### Which strain along [0001] under uniaxial stress puts the mean nearest-neighbour distance of Zn2TeSe (P3m1) where I want it

Goal: a mean nearest-neighbour distance of 2.546 Å for Zn2TeSe (P3m1), within 0.001 Å, by tuning the strain along [0001] under uniaxial stress. Calculations: PBE in GPAW 26.7.0. For this, I am restricted to runs at 0, +1, +2 and +3 %.

Run 1 at 0 %: 2.532 Å. So far the result is too low. I know that stretching a crystal usually moves its atoms apart, so the next setting to try was +2 %. It gave 2.546 Å. Good enough: the result is within tolerance, and I made two runs in total.